## Searching crystals of space group P3m1 that contain palladium for a chosen elastic constant C13

One by one, 14 crystals of space group P3m1 that contain palladium are calculated with MACE-MPA-0 in MACE, with the goal of finding an elastic constant C13 of 70 GPa within 3 GPa. Earlier calculations provide the mean nearest-neighbour distance for all of the candidates, summarised in the table that follows.

```
candidate,mean nearest-neighbour distance (Å)
AgAuPd2Sn,2.725
In2AgAuPd2,2.823
Pd5Ru2Si2Ge2,2.491
CoNiPdSi6,2.334
TiPdRuSi6,2.467
InCoAgPd3,2.698
InAuPd2Sn,2.728
InCuAgPd3,2.709
NiPdRuSi6,2.400
PdIrRuSi6,2.454
CoNiPd,2.513
Co3Cu2Pd,2.518
CoNiPd2,2.533
AuPdSnBi,2.793
```

Among crystals of space group P3m1 that contain palladium, a larger mean nearest-neighbour distance has mostly gone together with a lower elastic constant C13 in earlier results, and the search makes use of this.

For CoNiPd, the first candidate, the calculated elastic constant C13 is 106 GPa.

As the value is too high, the next candidate should have a larger mean nearest-neighbour distance. For InCoAgPd3, with 2.698 Å, the calculation gives 80 GPa.

The last two results, joined by a straight line, point to a mean nearest-neighbour distance of about 2.769 Å. We take AuPdSnBi, whose mean nearest-neighbour distance of 2.793 Å is closest, and obtain 56 GPa.

Drawing a straight line through the two most recent results, the target corresponds to a mean nearest-neighbour distance of roughly 2.738 Å. Of the candidates left, InAuPd2Sn (2.728 Å) is nearest, and its result is 57 GPa.

As the value is too low, the next candidate should have a smaller mean nearest-neighbour distance. For InCuAgPd3, with 2.709 Å, the calculation gives 72 GPa.

Since this result falls within the tolerance, this is the crystal that was sought, found after five runs.